A search through crystals of space group Pm for a given minimum direct gap

We search 15 crystals of space group Pm for a minimum direct gap of 1.259 eV, within 0.090 eV. Each candidate needs its own calculation. These use r2SCAN+D3(BJ) in the unnamed code. Earlier calculations give the volume per atom of every candidate. These values are listed below.

```
candidate    volume per atom (Å³)
PtSnSe2S2                   22.21
CdSnO2                      16.91
HfTiS6                      19.44
Sc3AlN4                     12.44
HfTiSe6                     22.60
Ag2C2SN2O                   16.45
In2Bi2Te3S3                 28.91
TiPtSe2S2                   20.39
HfTiO6                      10.73
Bi2Sb2Te3S3                 29.76
Y2Bi2Te3S3                  30.13
Ga3AlN4                     11.03
Mo4Te3Se5                   22.45
Sn2AsPCl2                   29.50
AlIn3N4                     14.02
```

For crystals of space group Pm, earlier results link two properties. A larger volume per atom mostly comes with a smaller minimum direct gap. We pick candidates with this in mind.

The first candidate is HfTiSe6. Its minimum direct gap comes out as 0.560 eV. The result is below the target. The next candidate should have a smaller volume per atom. We take CdSnO2, whose volume per atom is 16.91 Å³. It gives 1.212 eV. The value agrees with 1.259 eV within the tolerance. So this crystal is the one we wanted.